# Volume per atom of ZrSe2 (CdI2 type) as a function of pressure

At which pressure does the volume per atom of ZrSe2 (CdI2 type) reach 22.60 Å³, within 0.10 Å³? PBE+D3(BJ) calculations in GPAW answer this. The entries for this crystal cover 0, 1.5, 3 and 4.5 GPa and no other settings.

The search begins at 0 GPa with a result of 24.21 Å³. The last result is too high. As pressure lowers the volume per atom, the next candidate is 1.5 GPa, whose run gives 23.30 Å³. The last two results, joined by a straight line, point to about 2.7 GPa. At 3 GPa, the nearest setting, the result is 22.60 Å³. This is within the tolerance of the target, and the search ends after three runs.